# Finding the isotropic strain that gives Mg2Ge (antifluorite) a prescribed band gap

For Mg2Ge (antifluorite), the band gap depends on the isotropic strain. The aim is to find the setting that gives 0.14 eV within a tolerance of 0.01 eV, and PBE calculations in the unnamed plane-wave code are used for this. Only a limited set of settings is available for the calculations, namely -3, -2.5, -2, -1.5, -1, 0, +0.5, +1, +1.5, +2.5 and +3 %.

The search is begun at 0 %, where 0.17 eV is found. As the result lies too high and one run gives no direction, a second calculation is carried out at -3 %. It yields 0.08 eV. Drawing a straight line through the two most recent results places the target at about -1.00 %. The calculation is carried out at -1 %, the setting closest to this, giving 0.14 eV. The result agrees with the target within the tolerance, so the search is stopped after three runs.

In the table that follows, the runs are reproduced in the sequence in which they were carried out.

| strain (%) | band gap (eV) |
|---|---|
| 0 | 0.17 |
| -3 | 0.08 |
| -1 | 0.14 |